Among 11 crystals of space group Imm2, we search for one whose minimum optical phonon frequency is 58 cm⁻¹ within 3 cm⁻¹. The candidates are calculated one by one with r2SCAN, using the unnamed code. For every candidate we already know the mean atomic mass, as listed below.

```
candidate,mean atomic mass (u)
MgCd2SeS2,65
VWN2,66
Zn2CdHg2Te5,128
Al2GaAs3,58
Ga2Te3,104
CuSi2P3,35
MgCdHg3S5,90
GaIn2P3,65
Al3Sb2As,67
In3As2P,88
Sr2Ca2Bi2O,98
```

In crystals of space group Imm2, as earlier results show, the minimum optical phonon frequency mostly decreases as the mean atomic mass becomes higher. This served as our guide in the search.

We start with VWN2, which gives 236 cm⁻¹.

The result is above the target. We therefore pick Zn2CdHg2Te5, whose mean atomic mass is higher at 128 u, and obtain 15 cm⁻¹.

The last result falls short, so we go to Ga2Te3, where the mean atomic mass is lower (104 u). The calculation gives 33 cm⁻¹.

The next candidate is chosen with a straight line through the last two results, which meets the target at a mean atomic mass of about 71 u. This is closest to Al3Sb2As (67 u), which gives 72 cm⁻¹.

A straight-line estimate through the latest two results gives a mean atomic mass of about 80 u. Of the candidates not yet calculated, In3As2P lies nearest, at 88 u, and yields 56 cm⁻¹.

Since this crystal meets the target, we stop here.